We want the biaxial strain in the (10-10) plane that brings the volume per atom of CuAgAu3Sn3 (P3m1) to 20.49 Å³, allowing 0.02 Å³ either way. Calculations with PBEsol in VASP settle this. Calculations are only available at the following settings: -3, -1.5, 0, +1.5 and +3 %.

At 0 %, the first run gives 20.69 Å³.

So far the result is too high. We know that stretching a crystal usually gives it more volume, and that points the search toward -1.5 %. The run with -1.5 % gave 20.56 Å³.

From a straight line through the two latest points, the target should lie near -2.3 %. At -3 %, the nearest available setting, we get 20.48 Å³.

That is inside the tolerance for a target of 20.49 Å³, so we stop after three runs.